Pb (diamond): choice of volume per atom for a target pressure

BLYP calculations in VASP 6.6.1 are used to find the volume per atom that gives Pb (diamond) a pressure of −0.7 GPa. A result within 0.2 GPa counts as a match. Calculations can be run at 40.672, 41.714, 43.61, 45.506, 47.402, 49.298, 51.195 and 53.09 Å³ and at no other settings.

Starting at 45.506 Å³ gives a value of 1.0 GPa.

So far the result is too high. Since a smaller volume means a higher pressure, the search moves to 49.298 Å³. The value there is −0.7 GPa. The result meets the target within the tolerance. No further runs are needed.